This page tracks a search through 9 crystals of space group P-3m1 for a shear modulus of 97.40 GPa within 4.00 GPa, with each candidate calculated separately in UPET at the PET-OMAD-S level.

From previous calculations we already know the mean nearest-neighbour distance of each candidate. These values are listed here.

\begin{tabular}{lr}
\hline
candidate & mean nearest-neighbour distance (Å) \\
\hline
BaMg2As2 & 2.825 \\
BaMg2Sb2 & 3.004 \\
HfTa5C6 & 2.226 \\
CuPtSb2 & 2.672 \\
Ca3Cd2Hg & 3.219 \\
GaIn2Se3 & 2.836 \\
Al3RhRu2 & 2.565 \\
Ta2Nb2BC & 2.214 \\
BaMg2P2 & 2.749 \\
\hline
\end{tabular}

Earlier results for crystals of space group P-3m1 show that those with a larger mean nearest-neighbour distance mostly have a lower shear modulus, and this guides which candidate to try next.

For GaIn2Se3, the first candidate, the calculation yields 19.76 GPa.

Below target. A candidate with a smaller mean nearest-neighbour distance is taken: HfTa5C6, mean nearest-neighbour distance = 2.226 Å, giving 164.61 GPa.

A straight line through the last two results puts the target at a mean nearest-neighbour distance of about 2.509 Å. Of the remaining candidates, Al3RhRu2 comes nearest with 2.565 Å, and it gives 108.92 GPa.

The linear estimate from the last two results is a mean nearest-neighbour distance of about 2.635 Å, so we take CuPtSb2, whose mean nearest-neighbour distance of 2.672 Å is nearest among those left. It gives 33.56 GPa.

The search ends here without a match. Going by the results so far and the rule that guided the search, the crystal we are after should have a mean nearest-neighbour distance between 2.565 Å and 2.672 Å, but none of the candidates we have not yet tried falls in that range. The closest result came from Al3RhRu2, at 108.92 GPa.